### Setting the lattice parameter a of CdHg3S4 (P-43m) through the share of Hg replaced by Zn

We search for the share of Hg replaced by Zn that brings the lattice parameter a of CdHg3S4 (P-43m) to 5.990 Å ± 0.020 Å. All runs use PBE in GPAW. Runs are possible only at 0, 33.3, 66.7 and 100 %.

We start at 33.3 %. The result is 5.837 Å. This is too low. One run does not show which way to go, so a second run is made at 0 %. It gives 5.984 Å. The result meets the target of 5.990 Å within the tolerance. The search ends after two runs.